Among 8 crystals of space group Pm, we look for a density of 4.727 g/cm³, within 0.100 g/cm³. The density of each candidate is calculated in turn, with SevenNet-l3i5+D3(BJ) in SevenNet 0.13.0. To guide the search we use the mean atomic mass, already known for each candidate and listed below.

| candidate | mean atomic mass (u) |
|---|---|
| RbNaH2O2 | 23.75 |
| KNaH2O2 | 16.02 |
| SnSeS | 76.58 |
| LaLu2YO6 | 67.38 |
| Ag2C2SN2O | 39.48 |
| CsNaH2O2 | 31.65 |
| SiGe5N8 | 35.95 |
| Ga8Te3Se3S2 | 77.60 |

For crystals of space group Pm, earlier results give a useful rule: the mean atomic mass and the density mostly rise together, so a higher mean atomic mass points to a higher density. We let this guide the search.

The search starts at LaLu2YO6, and the density we obtain is 8.136 g/cm³.

That is too high, so we turn to a crystal with a lower mean atomic mass: RbNaH2O2, with 23.75 u. It gives 2.493 g/cm³.

A straight line through the last two results puts the target at a mean atomic mass of about 41.02 u. Of the candidates left, Ag2C2SN2O comes nearest, with 39.48 u, and it gives 3.875 g/cm³.

After three runs, the search ends without a match. The results so far, together with the rule that guided the search, place the wanted crystal at a mean atomic mass between 39.48 u and 67.38 u, but none of the untried candidates falls in that range. The closest result was that of Ag2C2SN2O, at 3.875 g/cm³.